I looked for the pressure at which Li2SiPb (P6_3/mmc) has a volume per atom of 20.794 Å³, within 0.100 Å³. The runs used PBEsol in GPAW. We can only run it at 0, 0.5, 1 and 2 GPa.

At 2 GPa, the result was 20.552 Å³. We are too low at this point. It is known that pressure lowers the volume per atom. That points to 0.5 GPa, which gives 21.424 Å³.

0.5 GPa and 2 GPa give results on either side of the target. So I went to 1 GPa in between, which gave 21.113 Å³. I could not reach 20.794 Å³. The neighbouring settings 1 GPa and 2 GPa bracket it, but both results are outside the tolerance. 2 GPa is closest, with 20.552 Å³. A straight line between them crosses the target near 1.57 GPa.